Target: a minimum direct gap of 2.01 eV, within 0.10 eV. Candidates: 17 crystals of space group R3m. Method: LDA in VASP, one candidate per run. Before these calculations, all structures had been relaxed with r2SCAN.

We already know the mean atomic mass of all candidates. The table shows it.

\begin{tabular}{lr}
\hline
candidate & mean atomic mass (u) \\
\hline
AlGa3As2P2 & 56.0 \\
Al4SbAsP2 & 45.8 \\
MgHgTe2 & 120.0 \\
Ga5B2N7 & 33.4 \\
CdPb4Te4S & 148.4 \\
KLiTa2O6 & 50.4 \\
ZrGeC2 & 47.0 \\
Zn2TeS & 72.6 \\
CaInAsSe & 77.2 \\
ScGe3H3O6 & 27.8 \\
InPbAsSe & 119.0 \\
KLiNb2O6 & 32.8 \\
GaAl3N4 & 25.8 \\
Ga4In3P7 & 60.0 \\
Ga7As6P & 69.2 \\
ScGe3H3S6 & 35.2 \\
Al2O3 & 20.4 \\
\hline
\end{tabular}

In earlier results for crystals of space group R3m, a smaller minimum direct gap mostly comes with a higher mean atomic mass. Candidates are chosen with this in mind.

We start with GaAl3N4. It gives 3.18 eV. Too high, so a crystal with a higher mean atomic mass is tried: Ga4In3P7, at 60.0 u, which gives 0.61 eV. By a straight line through the last two points, the target lies near a mean atomic mass of 41.4 u. We take Al4SbAsP2, with 45.8 u, and obtain 0.60 eV. For Al4SbAsP2, the value went the wrong way. The mean atomic mass alone does not decide the result. We continue. Since the value is too low, we try ScGe3H3O6. Its mean atomic mass of 27.8 u is lower. The result is 2.19 eV. A straight line gives about 29.8 u for the mean atomic mass. Among the remaining crystals, KLiNb2O6 (32.8 u) is nearest. The result is 2.10 eV. It meets the target within the tolerance. The search ends after five runs.